At what biaxial strain in the (0001) plane does the volume per atom of Mg2Zn2Se3S (P3m1) reach 23.52 Å³, to within 0.03 Å³? We answer this with calculations using PET-MAD-S 1.6 in UPET. We can carry out runs at -1, -0.5, 0, +0.5 and +1 % and at no other settings.

The first run, at -1 %, gives 23.34 Å³.

So far the value is too low. Physics gives a clear hint here: stretching a crystal usually gives it more volume. Following that hint, we move to -0.5 % and obtain 23.50 Å³. This result lies within the tolerance, which completes the search.